At which biaxial strain in the (001) plane does MoSiC2 (P-4m2) have a volume per atom of 11.882 Å³, within 0.020 Å³? To be answered by PBEsol calculations in Quantum ESPRESSO. Runs are available only at 0, +1, +2 and +3 %.

At +3 %: 11.934 Å³.

The result is too high, and stretching a crystal usually gives it more volume. That points to +1 %, which was run next and gives 11.705 Å³.

Bracketed by +1 % and +3 %. Run at +2 %, in between: 11.819 Å³.

Neither +2 % nor +3 % gives a value within tolerance, although the target of 11.882 Å³ lies between the two results and no setting exists between them. +3 % is nearer, at 11.934 Å³. Interpolated setting for the target: about +2.5 %.